Problem: at which share of Si replaced by Sn does the mean nearest-neighbour distance of Si5GeC4 (I-4) reach 2.059 Å, within 0.010 Å? Calculations with PBE in the unnamed code answer this. Only the following settings are available: 0, 40, 60, 80 and 100 %.

To begin, 0 % is tried, giving 1.960 Å. Result of the first run: too low, at an extreme setting. That leaves the settings on one side only. Next: 40 %, which gives 2.023 Å. A straight line through the last two runs reaches the target at about 63 %. The nearest available setting is 60 %, which gives 2.057 Å. Here the result meets the target of 2.059 Å within the tolerance, and the search is finished.